Which of 12 crystals that contain silicon has a minimum direct gap of 1.064 eV, within 0.100 eV? To find out, the minimum direct gap is calculated with LDA in PySCF 2.15.1 for one candidate at a time. The atomic positions and cell shapes had already been relaxed with PBEsol before the present calculations.

For every candidate we already know the mean atomic mass, as given in the following table.

| candidate | mean atomic mass (u) |
|---|---|
| Li2SiPbO4 (P3_121) | 39.15 |
| SiPb2Se4 (P2_1/c) | 108.34 |
| Si14GePb (P-42m) | 42.06 |
| Si3Ge5 (P-43m) | 55.93 |
| ZrSiC2 (R3m) | 35.83 |
| SiO2 (fluorite) | 20.03 |
| Si2GeN4 (P2_1/m) | 26.40 |
| Si3Ge4Sn (P-43m) | 61.69 |
| SiO2 (rutile) | 20.03 |
| SiC (wurtzite) | 20.05 |
| ZnSiAs2 (I-42d) | 60.83 |
| Si3Ge (P3m1) | 39.22 |

We know from earlier results that, within crystals that contain silicon, a higher mean atomic mass usually comes with a smaller minimum direct gap, and we let this guide the choice. Starting with Si2GeN4, we obtain a minimum direct gap of 3.855 eV. Too high. Following the rule of thumb, we move to a higher mean atomic mass and calculate ZnSiAs2 (60.83 u), which gives 1.001 eV. The result agrees with the target within the tolerance, so the search ends with this crystal.